## Tuning the uniaxial stress of Fe2Ni9Pt (P4/mmm) by strain along [100] under uniaxial stress

At which strain along [100] under uniaxial stress does the uniaxial stress of Fe2Ni9Pt (P4/mmm) reach -1.87 GPa, within 0.20 GPa? EAM calculations in LAMMPS are used to find out. Calculations are available only at -2, -1, +1 and +2 %.

The search begins at +1 %, with a result of 1.10 GPa.

Because more stretching needs more tensile stress, a value that is too high points to -1 % as the next setting. That run gives -1.01 GPa.

The last two runs, joined by a straight line, point to about -1.8 %. At -2 %, the nearest setting available, the result is -1.89 GPa.

This is within the tolerance, so the search ends after three runs.